**Finding the number of layers that gives MgBr2 (CdI2 type) the band gap we want**

Suppose we want the band gap of MgBr2 (CdI2 type) to be 5.80 eV, give or take 0.01 eV. What number of layers is needed? Calculations with HSE06@PBE, using GPAW, will tell us. These calculations start from crystal structures that had been relaxed with another method, namely PBE+D3(BJ). You cannot pick any setting you like, though. A run can be carried out at 1, 2, 3 and 4 layers only.

We begin at 4 layers, which gives 5.73 eV. As the first run was made at an end of the range and fell short, there is just one direction left to explore. Trying 2 layers gives 5.87 eV.

Since the target falls between the values at 2 layers and 4 layers, the next run is at 3 layers, in between. This gives 5.80 eV. We have found it: 3 layers gives 5.80 eV, close enough to 5.80 eV.

For reference, here are all of the runs from this example, in the order we made them.

| layers | band gap (eV) |
|---|---|
| 4 | 5.73 |
| 2 | 5.87 |
| 3 | 5.80 |